### Which of the crystals that contain molybdenum has the wanted minimum direct gap?

This search looks among 12 crystals that contain molybdenum for a minimum direct gap of 0.53 eV within 0.06 eV. Candidates are taken one by one, and each is calculated with PBE in Quantum ESPRESSO 7.5. The table below gives the formation energy for each candidate, taken from earlier calculations.

| candidate | structure | formation energy (eV/atom) |
|---|---|---|
| WMo2TeO12 | I4mm | -1.6126 |
| MoSn2 | P6_222 | 0.2001 |
| WMoO6 | Cmm2 | -2.0405 |
| MoSnH2O6 | R-3 | -1.2485 |
| HfMoPbO6 | F-43m | -2.2493 |
| Ag6MoSiO8 | R3 | -1.0269 |
| Sr2CaMoO6 | Fm-3m | -2.6327 |
| WMoO6 | Pmm2 | -2.0240 |
| AlAuMo2O8 | P2 | -1.7120 |
| HfMoO5 | I4mm | -2.4424 |
| Li2TiMoO6 | Pmm2 | -2.2980 |
| CaMoO4 | I4_1/a | -2.5619 |

We can use a trend from earlier results for crystals that contain molybdenum: those with a higher formation energy mostly show a smaller minimum direct gap.

The search begins with HfMoO5, for which the minimum direct gap is 1.02 eV.

This is too high, so we move to a crystal with a higher formation energy: WMoO6 (Pmm2), with -2.0240 eV/atom. It gives 0.72 eV.

A linear estimate from the last two results places the target near a formation energy of -1.7590 eV/atom. The nearest remaining candidate is AlAuMo2O8 (-1.7120 eV/atom), which yields 0.57 eV.

This crystal meets the target within the tolerance, and no further candidates need to be checked.